Among 11 crystals that contain potassium, the crystal with a band gap of 1.306 eV, within 0.300 eV, was searched for by calculating candidates individually with PBEsol in SIESTA. Structural relaxation had been performed separately, using r2SCAN, before the properties were calculated. The mean atomic mass of every candidate is known in advance and is given in the following table.

| candidate | mean atomic mass (u) |
|---|---|
| KMgF3 (cubic perovskite) | 24.1 |
| KLiTa2S6 (Cmmm) | 60.0 |
| K2CO3 (C2/c) | 23.0 |
| K2PdCl4 (P4/mmm) | 46.6 |
| K3TaO8 (I-42m) | 35.5 |
| KAlSiO4 (P31c) | 22.6 |
| K2NaAlF6 (Fm-3m) | 24.2 |
| K2InBO4 (F-43m) | 33.5 |
| K2NbSbO6 (Pmm2) | 38.9 |
| K2TiAg2Te4 (P4_2/mcm) | 94.7 |
| K3SbSe4 (R3c) | 69.4 |

In previous work on crystals that contain potassium, crystals with a higher mean atomic mass were found for the most part to have a smaller band gap. This observation informed the order in which candidates were examined.

We began with K2TiAg2Te4, for which the band gap was calculated to be 0.826 eV.

With the result below the target, the search moved to K3SbSe4, whose mean atomic mass is lower at 69.4 u, and obtained 1.440 eV.

As the value lies within the tolerance, this is the crystal sought, found after two runs.